**Search over uniaxial strain along y for a target shortest interatomic distance of W (bcc)**

Calculations with the unnamed code at the r2SCAN level are used to find the uniaxial strain along y at which W (bcc) has a shortest interatomic distance of 2.757 Å ± 0.004 Å. The permitted settings are -5.87, 0, +1.24 and +5.82 %. No other values can be requested.

At 0 %, the first calculation yields 2.745 Å.

The current value is too low. Since stretching a crystal usually moves its atoms apart, the next setting is +5.82 %, which gives 2.799 Å.

A straight line through the last two runs reaches the target at about +1.3 %. The nearest available setting is +1.24 %, which gives 2.756 Å.

This is within the tolerance, and the search ends.